We search 13 crystals that contain arsenic for a maximum zone-centre phonon frequency without LO shift of 326.14 cm⁻¹, within 20.00 cm⁻¹. Each candidate needs its own calculation. These use PBEsol in VASP.

Earlier calculations give the mean nearest-neighbour distance of every candidate. These values are listed below.

```
candidate   structure  mean nearest-neighbour distance (Å)
AlSb2As2N       I-4m2                               2.3646
InAsS4            I-4                               2.2369
Al2GaAsP2          Cm                               2.3779
B4Sb2AsP        I-42m                               2.0695
Sn2AsP            R3m                               2.5682
Al8As5P3           Pm                               2.4066
MgAs2O6          C2/m                               1.7408
NaYAsBr        P4/mmm                               2.8594
Ga2Sb2As3P         Pm                               2.4562
BaCd2As2        P-3m1                               2.8426
Ga3In2As4P      I-4m2                               2.4869
Al4AsP3            Pm                               2.3776
Y4As2S3         P-6m2                               2.7168
```

Among crystals that contain arsenic, a larger mean nearest-neighbour distance mostly goes with a lower maximum zone-centre phonon frequency without LO shift. This is known from earlier results. It guides the choice of candidates. The first candidate is Ga2Sb2As3P. Its maximum zone-centre phonon frequency without LO shift comes out as 368.47 cm⁻¹. Too high. We move to a larger mean nearest-neighbour distance and choose Ga3In2As4P (2.4869 Å). The result is 325.16 cm⁻¹. The value agrees with 326.14 cm⁻¹ within the tolerance. So this crystal is the one we wanted.